This section searches 14 crystals of four elements for a band gap of 1.23 eV, with a tolerance of 0.20 eV. The band gap of each candidate is computed in turn with Quantum ESPRESSO at the r2SCAN level. All structures used here had previously been relaxed with PBEsol. Known values of mean atomic mass for each candidate are given in the table.

```
candidate,structure,mean atomic mass (u)
Y2TaNbO8,Pnc2,48.30
KLiNb2O6,R32,32.78
ZrHfTi2Si8,Cm,49.18
RbScH8N4,P4/n,13.89
CaZn2CdO4,Amm2,43.41
LaYAl2O6,R32,37.78
BaCaHf2O6,Pm,63.04
Ti2TaNbRu4,P4/mmm,96.73
Y2ScAlO6,R3,34.57
CdHgPBr,Pmm2,105.97
LaCuPO,P4/nmm,62.36
TiTaW2Mo4,P4/mmm,122.54
Ti2NbVSi8,C222,38.69
KLiNb2O6,R3,32.78
```

Among crystals of four elements, a higher mean atomic mass has mostly gone together with a smaller band gap in earlier results, and the choice was made accordingly.

LaYAl2O6 is calculated first. Its band gap is 5.31 eV.

The result is too high, so a crystal with a higher mean atomic mass is chosen next: CdHgPBr, with 105.97 u. It gives 1.17 eV.

The result matches the target of 1.23 eV, so this is the crystal sought. The search took two runs.